# A wanted lattice parameter a for GaInAs2 (P3m1) by adjusting the share of In replaced by Al

Sought: the share of In replaced by Al that brings the lattice parameter a of GaInAs2 (P3m1) to 3.961 Å, within 0.007 Å. Each run uses PET-OMAD-S+D3(BJ) in UPET. The choice is limited to 0, 33.3, 66.7 and 100 %, since calculations are possible at these settings and at no others.

The search begins at 66.7 %, with a result of 4.002 Å. That is too high, and one run does not show which way to go, so a second run follows at 0 %. It gives 4.096 Å. A linear estimate puts the target at roughly 96 %, so the next run is at 100 %, the closest setting. It gives 3.958 Å. This meets the target. The answer is 100 %, with 3.958 Å, found in three runs.